Tuning the change in volume per atom of GaSb (zinc blende) through the pressure

At which pressure does the change in volume per atom of GaSb (zinc blende) reach -4.9 %, within 0.2 %? We answer this with PBEsol calculations in Quantum ESPRESSO. Runs can be carried out at 1, 2, 3 and 4 GPa but not in between or beyond these settings.

A first calculation at 4 GPa yields -6.3 %. Next came 3 GPa, which gave -4.9 %. It was chosen because the first run, made at the outermost setting, had produced a value that was too low, leaving only the settings on one side. At 3 GPa the result of -4.9 % is close enough to -4.9 %, so we stop here after two runs.